This memo tracks a search on SrGaGeH (P3m1). The biaxial strain in the (0001) plane is varied until the phonon-limited hole mobility at 300 K normal to the strained plane is 270.92 cm²/(V s) within 4.00 cm²/(V s). All runs use PBEsol in Quantum ESPRESSO. Mobilities combine HSE06 bands (VASP) with GGA electron–phonon couplings (Quantum ESPRESSO). The run grid is fixed at 0, +0.5, +1 and +1.5 %. Points between these settings cannot be run.

At 0 %, the first calculation gives 218.49 cm²/(V s). Run one was made at an extreme setting and came out too low. That leaves settings on one side only. +1 % is next, with a result of 273.39 cm²/(V s). The result is close enough to 270.92 cm²/(V s). The search ends here, after two runs. An exact 270.92 cm²/(V s) would fall near +0.955 %, interpolated between runs.